### Finding the biaxial strain in its plane that gives SnBiSbTe4 (single layer) a chosen ionisation energy

The aim is to find the biaxial strain in its plane at which SnBiSbTe4 (single layer) has an ionisation energy of 5.12 eV, within 0.01 eV. Method: PBEsol in GPAW 26.7.0. Calculations can be done at -1, 0, +1 and +2 % and at no other setting.

A run at -1 % yields 4.84 eV. Starting at the extreme setting left a value that is too low. Every remaining setting lies on one side. The next run uses +1 % and gives 5.07 eV. The step helped but not enough. Going further, to +2 %, gives 5.12 eV. This is within the tolerance of the target, so the search ends.